This section determines the biaxial strain in the (100) plane for which NiPt (P4/mmm) has a density of 15.730 g/cm³, with a tolerance of 0.040 g/cm³. The calculations were done with UPET 0.3.1 at the PET-OMat-S level. Only the settings -1.2, 0, +1.2 and +2.4 % can be run.

Run 1 at 0 % gives 15.823 g/cm³. So far the value is too high. It is known that stretching a crystal usually lowers its density. The next setting is therefore +2.4 %, which gives 15.369 g/cm³. Since the results at 0 % and +2.4 % bracket the target, +1.2 % is tried next and yields 15.604 g/cm³. Of the available settings, 0 % and +1.2 % are neighbours whose results lie on either side of the target of 15.730 g/cm³, both outside the tolerance. 0 % gives the closest value, 15.823 g/cm³. The target would be reached at about +0.5 % on a straight line between the two results.